Problem: which of 10 crystals that contain potassium has an effective electron mass of 0.25 mₑ, within 0.02 mₑ? The effective electron mass is calculated for one candidate at a time with r2SCAN in VASP. For each candidate, the minimum direct gap from earlier calculations is listed here.

```
candidate         structure  minimum direct gap (eV)
RbKCa2F6              Fm-3m                     7.23
KNa2CuO2               I4mm                     2.36
KNbO3      cubic perovskite                     2.62
K2AgSbS4               Fddd                     2.17
K4HgAs2                R-3m                     1.14
KAlSnO4                P31c                     3.34
CsKHfH6O6                R3                     5.61
K2NbBiO6              Fm-3m                     0.75
KLaTi2O6              I-42m                     2.35
KHf2InO6             P4/mmm                     0.85
```

Among crystals that contain potassium, earlier results show that the effective electron mass is mostly larger where the minimum direct gap is larger. This rule guides the search.

Starting with K2AgSbS4, the calculation gives an effective electron mass of 0.40 mₑ.

To bring the result down, the search picks a crystal with a smaller minimum direct gap: KHf2InO6 (0.85 eV). It gives 0.37 mₑ.

Too high, then. Next is K2NbBiO6, whose minimum direct gap of 0.75 eV is smaller, and it yields 0.24 mₑ.

Here we have found the crystal in question, and no further run is needed.